The task is to find the share of Te replaced by S that brings the maximum zone-centre vibration frequency of ZnHg2Te3 (Imm2) to 291.10 cm⁻¹, within 5.00 cm⁻¹. Each run is a PBE calculation in the unnamed plane-wave code. Runs are available only at 0, 33.3, 66.7 and 100 %.

We begin at 33.3 %. The result is 274.59 cm⁻¹.

Too low so far. We cannot yet tell which way to move. The second run, at 100 %, yields 289.92 cm⁻¹. This falls within the tolerance. No further runs are needed.